# Finding the biaxial strain in the (110) plane that gives Si (diamond) a chosen density

The question here is at which biaxial strain in the (110) plane the density of Si (diamond) reaches 2.42 g/cm³, to within 0.01 g/cm³. We answer it with LDA calculations in CP2K. Runs were not possible at arbitrary settings. We could use -1, 0, +1 and +2 % and no others.

We begin at +2 % and obtain 2.31 g/cm³. The result so far is too low. Since stretching a crystal usually lowers its density, the next setting should lie on the side that corrects this, so we ran 0 %, which gave 2.38 g/cm³. A straight line through the last two runs reaches the target at about -1.1 %. The nearest available setting is -1 %, which gives 2.42 g/cm³. The value is within the tolerance, which completes the search after three runs.